## Candidates among crystals that contain barium for a set formation energy

Which of 11 crystals that contain barium has a formation energy of -0.750 eV/atom, within 0.100 eV/atom? The formation energy is calculated for one candidate at a time with PBEsol in GPAW 26.7.0. Known volumes per atom from earlier calculations, one per candidate:

| candidate | volume per atom (Å³) |
|---|---|
| BaSnF4 (R-3m) | 17.799 |
| BaTi2PbO6 (I4mm) | 12.670 |
| BaSnTeS (Pmm2) | 33.215 |
| BaRh2Ge2 (I4/mmm) | 20.607 |
| BaGa3Sn2 (P-3m1) | 24.861 |
| BaSrTa2O6 (Amm2) | 13.255 |
| BaMnO3 (P6_3/mmc) | 13.523 |
| Ba2ZrTiO6 (P4mm) | 13.728 |
| BaSrMo2O8 (I-4) | 15.408 |
| Ba2ZrSnO6 (P4/mmm) | 14.291 |
| BaCaTi2O6 (P4mm) | 12.071 |

Earlier calculations on crystals that contain barium show volumes per atom and formation energies rising mostly together: a larger volume per atom tends to come with a higher formation energy. The search relies on this.

For BaGa3Sn2, the first candidate, the calculated formation energy is -0.345 eV/atom. The result lies above the target. A crystal with a smaller volume per atom comes next, BaRh2Ge2 (20.607 Å³), and gives -0.761 eV/atom. That matches the target of -0.750 eV/atom, and the search among the crystals stops here.